Which of the crystals that contain barium has the wanted volume per atom

The task is to pick from 10 crystals that contain barium one whose volume per atom is 28.2 Å³, to within 0.6 Å³. I run PBEsol calculations in GPAW for one candidate after another.

The table lists the mean atomic mass, which I already have for all candidates.

```
candidate,structure,mean atomic mass (u)
Ba2HgTeO6,Fm-3m,70
BaSrRu2O6,Amm2,52
BaGaSn4,P3m1,114
BaSnS3,P6_3/mmc,70
Ba3ZrTi2O9,P4mm,50
BaTiSi3O9,P-6c2,30
BaHfAl2O6,P4/mmm,47
Ba4Y2ScAlSe10,Cm,88
RbBa3,P6_3/mmc,124
Ba2GeSnF12,C2/m,43
```

Earlier results for crystals that contain barium show that those with a higher mean atomic mass mostly have a larger volume per atom. I use this to choose the next candidate.

1. I begin with BaTiSi3O9 and get a volume per atom of 13.5 Å³.
2. Too low. I move to a higher mean atomic mass and choose BaSrRu2O6 (52 u), which gives 12.4 Å³.
3. Contrary to the rule of thumb, BaSrRu2O6 brings me further from the target. I note that the mean atomic mass is not all that counts and carry on. Since that falls short, I pick Ba4Y2ScAlSe10, with the higher mean atomic mass of 88 u. Its result is 28.3 Å³.

This is the crystal I was looking for, found after three runs.